Calculations with HSE06 in the unnamed plane-wave code are used to find which of 9 crystals of space group C2 that contain sulfur reaches a minimum direct gap of 2.14 eV, within 0.06 eV. We go through the candidates one by one.

Before we begin, it helps to see what is known. Earlier calculations give the following volumes per atom for the candidates.

| candidate | volume per atom (Å³) |
|---|---|
| ZnAg2SiSe2S2 | 22.648 |
| Al2Cu2SeS3 | 19.439 |
| Al2Au2SeS3 | 21.700 |
| Al2Cu2Te3S | 25.130 |
| Ga2Cu2Se3S | 21.312 |
| Ga2Cu2Te3S | 25.236 |
| In2Cu2Te3S | 28.073 |
| Al2Ag2SeS3 | 22.195 |
| Li2ZnSiSe2S2 | 20.765 |

We can make use of earlier results for crystals of space group C2 that contain sulfur. In those, the volume per atom and the minimum direct gap mostly move in opposite directions, so a larger volume per atom points to a smaller minimum direct gap. We start the search with Li2ZnSiSe2S2 and obtain 3.48 eV. Too high. To bring the value down, we move to a larger volume per atom. The next candidate is Al2Cu2Te3S with 25.130 Å³, and it gives 2.10 eV. This is within the tolerance of the target, so this crystal is the one we were looking for.